The search covers 11 crystals that contain ruthenium, with the aim of finding a formation energy of -0.89 eV/atom (tolerance 0.07 eV/atom). Candidates were calculated one after another with SevenNet-l3i5 in SevenNet. Known values of the mean atomic mass for the candidates are as follows.

```
candidate,mean atomic mass (u)
Zn2Co2Ru2SiGe (P-4m2),68.9
NiRu3Si3Ge (Pm),64.8
RuWCN (Pmm2),77.7
RbScRu2O6 (I-42m),42.9
FeRuSiP (Pm),54.0
FeRu (C2/m),78.5
InRuSn4 (I4/mcm),115.1
Ir3RuO8 (Immm),67.1
HfTiCuRu (P4mm),97.7
ZrRuPb2O6 (I4mm),70.3
Sr2ZrRuO6 (Amm2),46.4
```

For crystals that contain ruthenium, earlier results indicate that the formation energy tends to be higher when the mean atomic mass is higher. This was used to select the next candidate.

1. The calculation for Sr2ZrRuO6, taken first, yields -2.45 eV/atom.
2. This is below the target, so a crystal with a higher mean atomic mass was chosen next: FeRu, whose mean atomic mass is 78.5 u. It gives 0.04 eV/atom.
3. A straight line through the last two points reaches the target at a mean atomic mass of about 66.5 u. Among the candidates not yet calculated, Ir3RuO8 (67.1 u) is closest and yields -0.85 eV/atom.

This crystal is the one sought, and the search ends after three runs.